Target longitudinal speed of sound among crystals of space group Pm-3m that contain chlorine

Here I try to find, out of 10 crystals of space group Pm-3m that contain chlorine, one whose longitudinal speed of sound is 3.42 km/s within 0.06 km/s. Each candidate is calculated separately with PBE in VASP.

The volume per atom of each candidate is known from earlier calculations and is listed below.

```
candidate	volume per atom (Å³)
Na4Cl3F	21.0
Na4I3Cl	32.4
Ba3CaCl8	31.4
Na4ICl3	26.3
K3TlCl4	33.1
Na4BrCl3	24.1
Cu4Br3Cl	19.1
CsK3Cl4	36.2
Li4I3Cl	25.1
Na4ClF3	16.1
```

My choice was guided by earlier results for crystals of space group Pm-3m that contain chlorine. In these, a larger volume per atom mostly comes with a lower longitudinal speed of sound. For Na4BrCl3, the first candidate, I get 4.13 km/s. The result is too high. I move to a larger volume per atom and try Ba3CaCl8 (31.4 Å³), which gives 3.69 km/s. From a straight line through the last two points, the target should lie at a volume per atom of about 35.9 Å³. Among the remaining crystals, CsK3Cl4 at 36.2 Å³ is closest. It gives 3.36 km/s. CsK3Cl4 gives 3.36 km/s and so meets the target of 3.42 km/s, after three runs in all.